The question is which of 16 tin-doped crystals has a maximum gap near the Fermi level of 1.841 eV, within 0.100 eV. I calculated the maximum gap near the Fermi level for one candidate at a time, with r2SCAN in GPAW. I looked up the distance to the site's neighbours for each candidate in earlier calculations. The table below lists them.

| candidate | crystal structure | defect | mean distance to neighbours (Å) |
|---|---|---|---|
| Si7Ge | P-43m | Sn-doped, cell of 32 atoms | 2.5372 |
| Al5InAs6 | Cm | Sn-doped, cell of 24 atoms | 2.6621 |
| SiGe | R-3m | Sn-doped, cell of 32 atoms | 2.5481 |
| NaH | rock salt | Sn-doped, cell of 32 atoms | 2.5603 |
| Mg2Ge | antifluorite | Sn-doped, cell of 24 atoms | 2.8425 |
| Al3As2P | Imm2 | Sn-doped, cell of 30 atoms | 2.5838 |
| Al2SbAs | R3m | Sn-doped, cell of 28 atoms | 2.6118 |
| AlGeP | P3m1 | Sn-doped, cell of 24 atoms | 2.5641 |
| AlInSbAs | P3m1 | Sn-doped, cell of 36 atoms | 2.7894 |
| AlAs | zinc blende | Sn-doped, cell of 32 atoms | 2.6059 |
| ScAl3C3 | P6_3/mmc | Sn-doped, cell of 42 atoms | 2.1734 |
| Al5InN6 | P31m | Sn-doped, cell of 36 atoms | 2.1199 |
| TaCu3Se3S | R3m | Sn-doped, cell of 32 atoms | 2.5235 |
| Si6GeC5 | P31m | Sn-doped, cell of 36 atoms | 2.1827 |
| Ga2Te5 | I4/m | Sn-doped, cell of 28 atoms | 2.9016 |
| SiGeO4 | P-42_1m | Sn-doped, cell of 24 atoms | 1.9930 |

Earlier results for tin-doped crystals show that those with a larger distance to the site's neighbours mostly have a smaller maximum gap near the Fermi level. I used that to choose among the candidates. The first candidate is Sn-doped TaCu3Se3S. Its maximum gap near the Fermi level comes out as 1.700 eV. That is too low. So the next candidate has a smaller distance to the site's neighbours: Sn-doped Si6GeC5, at 2.1827 Å. It gives 1.756 eV. So this is the crystal that meets 1.841 eV.